**Finding a crystal with a target effective electron mass among crystals that contain aluminium**

In this example we have 12 crystals that contain aluminium and want to find one whose effective electron mass is 0.32 mₑ, within 0.02 mₑ. The effective electron mass is calculated for one candidate at a time, using LDA in FLEUR. Before these calculations, the crystal structures had already been relaxed with a different method, PBE.

The table below lists the band gap of all candidates, taken from calculations done earlier.

| candidate | structure | band gap (eV) |
|---|---|---|
| GaAlAs2 | P-4m2 | 0.649 |
| Al2CuAgS4 | I-4 | 1.438 |
| MgZnAl4O8 | F-43m | 4.238 |
| ScAl2BiO6 | R3 | 2.908 |
| ScAlN2 | P-4m2 | 2.050 |
| ScAl3N4 | P-43m | 3.148 |
| Al3SbAs2 | P3m1 | 0.423 |
| Al4SbAsP2 | Pmm2 | 0.512 |
| AlInO3 | R3c | 2.186 |
| Sc2AlN3 | P-3m1 | 0.300 |
| AlGaAg2Te4 | I-4 | 0.375 |
| AlP | zinc blende | 1.491 |

Earlier work on crystals that contain aluminium shows a trend that helps here, since a larger band gap tends to come with a larger effective electron mass. Following this trend, we can pick the next candidate more sensibly.

The first candidate is Al3SbAs2, and the calculation gives an effective electron mass of 0.08 mₑ.

That falls short of the target, so we move to a larger band gap and calculate ScAlN2 (2.050 eV). The result is 0.62 mₑ.

From a linear estimate based on the last two results, the target lies at a band gap of about 1.146 eV. Among those left, Al2CuAgS4 is nearest (1.438 eV) and gives 0.19 mₑ.

A linear estimate from the last two results gives a band gap of about 1.623 eV. The closest remaining candidate is AlP, at 1.491 eV. The result is 0.32 mₑ.

This crystal therefore meets the target of 0.32 mₑ within the tolerance, and the search stops after four runs.